**Shear strain between [11-20] and [1-100] and the mean nearest-neighbour distance of ZrZnI6 (R3)**

We seek the shear strain between [11-20] and [1-100] at which ZrZnI6 (R3) has a mean nearest-neighbour distance of 2.8331 Å, within 0.0050 Å. The answer comes from PET-OMat-S+D3(BJ) calculations in UPET. Only the settings 0, +1.5, +3 and +4.5 % are available for runs.

The first run, at +4.5 %, gives 2.6870 Å. The search started from an extreme setting. That run gave a value that was too low. All remaining settings therefore lie on one side. The next choice was +3 %, which gave 2.8053 Å.

The value moved the right way but has not reached the target. We continue to +1.5 %. It yields 2.8329 Å. This matches the target within the tolerance, so the search ends after three runs.